Using r2SCAN+D3(BJ) in GPAW, we determine at which strain along [0001] under uniaxial stress the band gap of GaInSeS (P-6m2) comes to 0.811 eV, within 0.010 eV. All structures were first relaxed with PBE+D3(BJ). Only then were the listed properties calculated, with a different method. For this question, results exist at -3, -2, -1 and 0 % only.

We begin at -1 %, where the calculation gives 0.980 eV. Too high so far. A second point is needed to see the direction, and the run at -2 % gives 0.896 eV. The last two results, joined by a straight line, reach the target at about -3.0 %. Taking the nearest available setting, -3 %, gives 0.813 eV. This is close enough to 0.811 eV to stop, after three runs in total.